At which strain along [010] under uniaxial stress does the volume per atom of Ga3InO6 (Cm) come to 11.99 Å³? We accept results within 0.01 Å³. The calculations use PBE in VASP. Only the following settings are possible for the runs: 0, +0.75, +1.5 and +2.25 %.

At 0 %, the first run gives 11.92 Å³. The value so far is too low. We know that stretching a crystal usually gives it more volume. So the next run used +0.75 %. It gave 11.96 Å³. A linear estimate from the last two runs gives about +1.31 %. The closest setting we have is +1.5 %. The run there gives 11.99 Å³. So the target of 11.99 Å³ is met within the tolerance. It took three runs.